This search seeks the biaxial strain in the (110) plane at which the strain normal to the plane of LaTe (rock salt) equals -1.494 % within 0.200 %, computed with PET-OMat-S in UPET. The accessible settings are restricted to -1.5, -0.75, +0.75 and +1.5 %.

The first run, at +0.75 %, gives -0.776 %. The value is too high. Since a crystal that is stretched in a plane usually gets thinner across it, the next setting is +1.5 %, which gives -1.540 %. This satisfies the tolerance, and the search is complete after two runs.